A target mean nearest-neighbour distance of 2.543 Å for AlGa2InSb2As2 (Cm), within 0.002 Å, is approached by varying the pressure, with each run computed using PBE in CP2K 2026.2. The accessible settings were limited to 0, 0.5, 1 and 2 GPa, and no intermediate values were considered.

The first run, at 0 GPa, gives 2.574 Å. The current value was too high. Given that pressure usually brings the atoms closer together, a run at 1 GPa was carried out, and 2.558 Å was found. A straight line through the last two runs reaches the target at about 1.94 GPa. The nearest available setting, 2 GPa, gives 2.543 Å. The target of 2.543 Å is thus met within the tolerance, and no further runs were required.